The question addressed by these PBEsol calculations in VASP 6.6.1 is at which pressure the change in volume per atom of Sc12MnCoTe4 (P-62m) equals -8.3 %, within a tolerance of 0.3 %. Only the settings 2, 4, 6 and 8 GPa were available for the runs.

We start at 2 GPa, where the calculation yields -2.4 %. The opening run sat at one end of the available settings, and the value it produced was too high. The remaining candidates all lie on one side, so 6 GPa comes next. Its result is -6.5 %. A straight line through the last two runs reaches the target at about 7.8 GPa. The nearest available setting is 8 GPa, which gives -8.2 %. That value is close enough to the target of -8.3 %, and no further runs are needed.

The runs discussed above are summarized below, listed in the sequence in which they were made.

```
pressure (GPa)  change in volume (%)
2                               -2.4
6                               -6.5
8                               -8.2
```